### Which biaxial strain in the (0001) plane gives the wanted strain normal to the plane for In2SeS (P-6m2)

This search looks for the biaxial strain in the (0001) plane that gives In2SeS (P-6m2) a strain normal to the plane of 0.5 %. The tolerance is 0.1 %. Each run uses PET-OMat-S+D3(BJ) in UPET. The search is limited to -1.5, -0.75, +0.75 and +1.5 %. Runs cannot be made at any other setting.

The opening run uses +1.5 %. It yields −1.0 %. So far the result is too low. Since a crystal that is stretched in a plane usually gets thinner across it, the search moves to −0.75 %. That run gives 0.5 %. The target is met. The search ends here, after two runs.